There are 10 films that contain magnesium to choose from, and the aim is a band gap of 3.80 eV, within 0.10 eV. Each candidate's band gap is computed separately at the PBE level in GPAW 26.7.0.

The table below lists the mean nearest-neighbour distance of each candidate, taken from calculations carried out previously.

```
candidate             crystal structure                     film  mean nearest-neighbour distance (Å)
Mg6CdPd(0001)                         –  10 Å, Pd at the surface                               2.9191
LiMgAs(110)                half-Heusler                    4.4 Å                               2.5975
MgTl2(0001)                           –   7 Å, Tl at the surface                               2.9604
CaMgF4(010)                        Cmmm                    3.6 Å                               2.0966
CaMgS2(10-10)                      R-3m                    6.7 Å                               2.5094
Mg3Cd3Te2SeS3(10-10)               P31m                   19.5 Å                               2.5370
MgTi2O5(001)                       Cmcm                    5.1 Å                               1.8257
NaMgAs(001)                      P4/nmm                   14.4 Å                               2.8486
Mg3Zn5In2(100)                        –   8 Å, In at the surface                               2.7733
MgCdS2(11-20)                      P3m1                    4.1 Å                               2.4069
```

The choice is guided by earlier results for films that contain magnesium, in which the band gap is mostly smaller where the mean nearest-neighbour distance is larger.

1. The calculation for CaMgS2(10-10), the first candidate, yields 1.84 eV.
2. As the result falls short of the target, the next candidate should have a smaller mean nearest-neighbour distance. CaMgF4(010), with 2.0966 Å, yields 3.73 eV.

The target of 3.80 eV is matched to within the tolerance, and the search among the crystals stops here.